Candidates from a set of 13 films with (11-20) faces are calculated in turn, with LDA in SIESTA 5.4.2, until one has an electron affinity within 0.06 eV of 5.02 eV.

For each candidate, the band gap is already available from previous calculations.

\begin{tabular}{lrrr}
\hline
candidate & crystal structure & film & band gap (eV) \\
\hline
ZnSiSb2(11-20) & P3m1 & 4.3 Å & 0.84 \\
NiPtTe2(11-20) & R3m & 3.9 Å & 0.17 \\
Cd2TeSe(11-20) & P3m1 & 4.4 Å & 2.37 \\
GeTe(11-20) & R3m & 4.2 Å & 0.45 \\
Al4PN3(11-20) & P3m1 & 4.9 Å & 1.40 \\
NaAlSeS(11-20) & R3m & 16.2 Å & 1.84 \\
ZnSnSb2(11-20) & R3m & 4.4 Å & 0.50 \\
ZnSnN2(11-20) & R3m & 5.1 Å & 0.18 \\
AlGa2As3(11-20) & – & 8 Å, As at the surface & 1.09 \\
AlP(11-20) & wurtzite & 7.7 Å & 1.82 \\
GaInSb2(11-20) & P3m1 & 11.1 Å & 0.84 \\
GeSnTeSe(11-20) & R3m & 8.3 Å & 0.65 \\
Hg2AsI(11-20) & R3m & 8.9 Å & 1.14 \\
\hline
\end{tabular}

For films with (11-20) faces, earlier results indicate that the electron affinity is mostly smaller where the band gap is larger. This serves as a guide. The first candidate is ZnSiSb2(11-20). Its electron affinity comes out as 4.32 eV. Since the value is too low, the search moves to a smaller band gap. NiPtTe2(11-20), with 0.17 eV, gives 5.02 eV. This crystal is the one sought, and the search ends.